This section searches 8 crystals that contain niobium for one with a formation energy of -0.833 eV/atom. A deviation of 0.009 eV/atom is allowed. Each candidate is calculated separately with PBE+D3(BJ) in GPAW 26.7.0. We begin with known values. The following table gives the volume per atom of each candidate from earlier calculations.

```
candidate   structure  volume per atom (Å³)
NbInP2I2         P2/m                  25.9
Nb3MoSe3S5         Pm                  19.2
NbWTeS3         P-6m2                  19.3
NbVW2SeS7          Pm                  17.7
TiNbI8             C2                  36.1
NbMo3Se4S4         Pm                  18.7
Nb2W2Se7S        P3m1                  20.1
Nb2PdSe3S3         Cm                  19.8
```

We use a trend to guide the search. For crystals that contain niobium, earlier results link a larger volume per atom to a higher formation energy in most cases. I started with NbInP2I2. The calculation gives -0.143 eV/atom. This is too high. The next choice is NbMo3Se4S4, which has a smaller volume per atom of 18.7 Å³. Its result is -0.894 eV/atom. A straight line through the last two results puts the target at a volume per atom of about 19.3 Å³. Of the remaining candidates, NbWTeS3 comes nearest, with 19.3 Å³. It gives -0.832 eV/atom. The result lies within the tolerance. This crystal is the answer, found after three runs.